I looked for the share of N replaced by C that brings the lattice parameter c of ZrHfN2 (P-6m2) to 5.4790 Å, within 0.0010 Å, using PBE in VASP 6.6.1. Only 0, 5.56, 12.5 and 25 % are available as settings for the runs, so intermediate values can't be checked directly.

First run: 0 %, giving 5.4704 Å. Since the first run used an extreme setting and its value was too low, the search can only move one way from there. The next run, with 12.5 %, gave 5.4795 Å. This one is inside the tolerance, which ends the search. Interpolated between the runs, the setting for exactly 5.4790 Å is about 11.81 %.